At what strain along [100] under uniaxial stress does the mean nearest-neighbour distance of Pb2BrClF2 (P4mm) reach 2.742 Å, within 0.001 Å? Calculations with PBE in the unnamed plane-wave code answer the question. The calculations could be run only at -3, -1.5, 0, +1.5 and +3 %.

The first run, at 0 %, gives 2.762 Å. A known effect guides the next step: stretching a crystal usually moves its atoms apart. The value so far is too high. So the search moves to −3 %. That run gives 2.741 Å. That counts as a match for 2.742 Å. The search stops after two runs. An exact 2.742 Å would lie at about −2.86 %, if we interpolate between the runs.